I want to find which of 12 crystals that contain gallium has a Debye temperature of 466.4 K, within 10.0 K. I calculate the Debye temperature one candidate at a time with MACE-MPA-0 in MACE.

The volume per atom of each candidate is known from earlier calculations:

```
candidate	volume per atom (Å³)
AlGa2As2N (P3m1)	18.778
Ga2Pt (antifluorite)	18.072
Mn3GaCo4 (I4_1/amd)	11.905
Ga2In2Sb3As (Pm)	31.505
TaGaC2 (R3m)	13.436
Sc2AlGa3N6 (P31m)	12.358
AlGaPN (Cm)	15.367
Ga4InN5 (R-3m)	10.341
CsGaCl3 (cubic perovskite)	28.615
NaGaSiGeO6 (C2)	11.472
Ga2In2Sb3As (Amm2)	31.384
AlGaPN (R3m)	15.892
```

The choice is guided by earlier results for crystals that contain gallium, where a larger volume per atom has mostly come with a lower Debye temperature.

My first calculation is for Ga2Pt. The result is 163.9 K. That is too low, so I take a crystal with a smaller volume per atom: NaGaSiGeO6, with 11.472 Å³. It gives 526.0 K. Drawing a straight line through the two most recent results, the target corresponds to a volume per atom of roughly 12.558 Å³. Of the candidates left, Sc2AlGa3N6 (12.358 Å³) is nearest, and its result is 551.3 K. With Sc2AlGa3N6 the value went the wrong way, contrary to the rule of thumb. The volume per atom alone does not decide it, and I go on. To bring the value down I go to a larger volume per atom: AlGaPN (R3m) at 15.892 Å³ gives 449.5 K. Going by a straight line through the last two results, the target lies near a volume per atom of 15.305 Å³. The closest remaining candidate is AlGaPN (Cm), at 15.367 Å³, which gives 468.0 K. This crystal meets the target within the tolerance, and I stopped after five runs.